For MgSe (zinc blende), we searched for the thickness of a film with (110) faces that brings the band gap to 3.43 eV, allowing a deviation of 0.02 eV, using r2SCAN as implemented in VASP 6.6.1. Runs are available at 4.2, 8.4, 12.6 and 16.8 Å and at no other settings.

Beginning at 16.8 Å, we find 3.35 eV. Because the first run was already at a limit of the range and came out too low, the remaining choices all fall on one side. 12.6 Å was next in line and produced 3.37 eV.

The result moved toward the target without reaching it, so the next run goes further, to 8.4 Å. It yields 3.43 eV. This is within the tolerance of the target value, so the search ends here after three runs.